The effective electron mass of crystals that contain magnesium and a search for a target value

This part looks for a crystal among 11 crystals that contain magnesium whose effective electron mass is 0.42 mₑ, with a tolerance of 0.02 mₑ. Candidates are calculated one after the other with PBEsol, using GPAW. The crystal structures used here had been relaxed beforehand with a different method, PBE. From previous calculations, the band gap is known for all of the candidates. These values are collected in the table.

| candidate | band gap (eV) |
|---|---|
| MgZn2CdTe4 (P3m1) | 0.913 |
| Mg2TiSnO6 (P4mm) | 2.431 |
| MgPbSeS (R3m) | 0.712 |
| MgZnCdTe3 (P3m1) | 0.901 |
| MgAs2H4O8 (P-1) | 3.429 |
| Mg2HfTiO6 (R3m) | 2.025 |
| MgZn3Te4 (P3m1) | 1.102 |
| MgZnIn4O8 (F-43m) | 1.387 |
| MgCd3Te2Se2 (P3m1) | 0.335 |
| MgZnCd2Te4 (Aem2) | 0.974 |
| Mg4Zn4Te7Se (Pm) | 1.037 |

Among crystals that contain magnesium, a larger band gap has mostly been found together with a larger effective electron mass in earlier results, so this helped decide which candidate to try next.

The search starts with Mg4Zn4Te7Se, which gives 0.13 mₑ.

The value is too low. The next choice is therefore Mg2TiSnO6, which has a larger band gap of 2.431 eV, and its result is 0.57 mₑ.

A straight line through the two latest results points to a band gap near 1.956 eV. The remaining candidate closest to this is Mg2HfTiO6 (2.025 eV). The calculation yields 0.41 mₑ.

Since this lies within the tolerance, this crystal is the one being searched for.